Finding a crystal with a set minimum optical phonon frequency among crystals of space group R3m

The target is a minimum optical phonon frequency of 38.7 cm⁻¹, within 3.0 cm⁻¹. The candidates are 12 crystals of space group R3m. Each run uses r2SCAN in the unnamed code on one candidate.

The table shows the mean nearest-neighbour distance for each candidate. These values were obtained in earlier calculations.

```
candidate    mean nearest-neighbour distance (Å)
Ga5SbAs3P                                  2.443
CdTe                                       2.839
Al2GaIn2N5                                 1.946
GaAlSb2                                    2.662
HgO                                        2.222
Al2Ga2Sb3As                                2.582
Si7Sn3                                     2.449
Cd2AsCl                                    2.609
InGaZnO4                                   1.981
Y2O3                                       2.209
GaIn3P4                                    2.480
InBAs2                                     2.231
```

Within crystals of space group R3m, the minimum optical phonon frequency is mostly lower where the mean nearest-neighbour distance is larger. This rule from earlier results directs the search. Candidate 1 is InGaZnO4, with a minimum optical phonon frequency of 90.0 cm⁻¹. Too high a value calls for a larger mean nearest-neighbour distance. The next candidate is GaIn3P4, at 2.480 Å. The result is 46.9 cm⁻¹. A linear estimate from the last two results gives a mean nearest-neighbour distance of about 2.575 Å. The closest remaining candidate is Al2Ga2Sb3As, with 2.582 Å. Its result is 40.1 cm⁻¹. The result matches the target of 38.7 cm⁻¹ within the tolerance. The search ends with this crystal.